**Finding the biaxial strain in the (0001) plane that gives Bi8Te9 (R-3m) a chosen in-plane stress**

At which biaxial strain in the (0001) plane does the in-plane stress of Bi8Te9 (R-3m) come to -1.4 GPa, within 0.1 GPa? Calculations with r2SCAN+D3(BJ) in the unnamed plane-wave code answer this. Runs are available only at the following settings: -2, -1, +1 and +2 %.

The first run, at -1 %, gives -0.7 GPa.

The value so far is too high. Since more stretching needs more tensile stress, the next setting to try is -2 %, and it gives -1.4 GPa. That is within the tolerance of the target, so the search ends after two runs in total.